Aim: find the biaxial strain in the (0001) plane at which AlFe3N4 (R3m) has a volume per atom of 9.43 Å³, within 0.02 Å³. Calculations with PBEsol in VASP 6.6.1. The calculations can be done at -1.2, 0, +1.2 and +2.4 % and at no other settings.

Starting at +2.4 %, the result is 9.76 Å³. Value too high at this point. Because stretching a crystal usually gives it more volume, the correction points toward 0 %. Run at 0 %: 9.53 Å³. A straight line through the last two runs reaches the target at about -1.0 %. Nearest available setting -1.2 %: 9.44 Å³. The target was 9.43 Å³, and this result is within tolerance. Done.